The question is which of 12 crystals of four elements reaches a Young's modulus of 187.5 GPa, within 6.0 GPa. I compute the candidates one by one with SevenNet-l3i5 in SevenNet 0.13.0. The volume per atom of each candidate is known from earlier calculations and is listed below.

| candidate | structure | volume per atom (Å³) |
|---|---|---|
| MgAl4CuO8 | F-43m | 9.8 |
| Ba2HfPbO6 | P4/mmm | 15.6 |
| GaInSbAs | P3m1 | 29.7 |
| Al5GaAs5P | P3m1 | 18.4 |
| Al3Ga2InP6 | Cm | 21.6 |
| Al3BAs2P2 | Pmm2 | 19.3 |
| ZnCd5Se3S3 | P3m1 | 27.0 |
| Mg2CrMoO8 | Amm2 | 13.3 |
| Zn2CdNiO4 | Cm | 13.4 |
| MgZnCd3Te5 | Cm | 34.6 |
| MgZnCdO3 | P1 | 13.8 |
| CaSc2TiO6 | R3 | 12.2 |

Earlier results for crystals of four elements show that those with a larger volume per atom mostly have a lower Young's modulus. I used this to choose among the candidates.

1. My first calculation is for Al3BAs2P2 and gives 107.3 GPa.
2. The result is too low. I move to a smaller volume per atom and try MgAl4CuO8 (9.8 Å³), which gives 185.2 GPa.

With this result, the search is complete. This is the crystal I was after.